## Target minimum direct gap for GaAs (zinc blende), varying the thickness of a film with (110) faces

Target: a minimum direct gap of 1.7 eV for GaAs (zinc blende), within 0.1 eV, to be reached by adjusting the thickness of a film with (110) faces. Runs use HSE06@PBE in GPAW. Structures were relaxed beforehand with PBE. The settings open to us are limited to 4.1, 8.1, 12.2 and 16.3 Å.

A first calculation at 12.2 Å yields 1.4 eV.

That is too low, and one run does not show which way to go, so a second run is made at 8.1 Å. It gives 1.7 eV.

Close enough to 1.7 eV, and the search stops here.